# Finding the biaxial strain in the (111) plane at which Sr3SbN (Pm-3m) reaches a target Poisson's ratio

The question: at which biaxial strain in the (111) plane does the Poisson's ratio of Sr3SbN (Pm-3m) reach 0.1708, within 0.0009? We answer it with PBEsol calculations in Quantum ESPRESSO 7.5. Only 0, +0.8, +1.6 and +2.4 % can be used as settings.

The search begins at +2.4 %, where the value is 0.1585. As the first run was made at an end of the range and fell short, there is just one direction left to explore. Trying +1.6 % gives 0.1649. Draw a straight line through the last two points. It hits the target near +0.86 %. The next run is at +0.8 % and gives 0.1708. The tolerance is met, and no further run is needed.